Picking a crystal by shear modulus among crystals with the cubic perovskite structure

The question is which of 11 crystals with the cubic perovskite structure has a shear modulus of 106.52 GPa, within 3.00 GPa. I calculated the shear modulus with PET-OMat-S in UPET, one candidate at a time. The table below lists the mean nearest-neighbour distance of each candidate, as known from earlier calculations.

```
candidate,mean nearest-neighbour distance (Å)
KCdF3,2.42
BaRuO3,2.19
SrTiO3,2.13
KSnF3,2.56
TaAgO3,2.16
NaZnH3,2.00
BaTaO3,2.23
CsBaI3,3.68
CsPbI3,3.46
PbZrO3,2.27
CsCaCl3,2.96
```

For crystals with the cubic perovskite structure, earlier results suggest that those with a larger mean nearest-neighbour distance mostly have a lower shear modulus. That helps narrow down which candidate to try.

CsBaI3 comes first, at 3.49 GPa. Too low. Moving to a smaller mean nearest-neighbour distance, the next candidate is SrTiO3 (2.13 Å), which gives 107.49 GPa. This crystal fits 106.52 GPa, which means the search is over after two runs.